At what strain along [001] under uniaxial stress would the band gap of TaNO (P2_1/c) reach 1.907 eV, within 0.006 eV? Calculations with PBE in VASP 6.6.1 were used to find out. Only a fixed set of settings was available for the simulations: -3.6, -2.4, -1.2 and 0 %.

The first run, at 0 %, gave 1.924 eV. Since the first run, at one end of the settings, had landed too high, the remaining candidates all lay on one side of it. The calculation at -2.4 % followed and returned 1.863 eV. A linear estimate from the last two runs put the target near -0.7 %, so the run was made at -1.2 %, the closest setting available. It gave 1.904 eV. That settled it. The result lay within the tolerance, and three runs had been enough.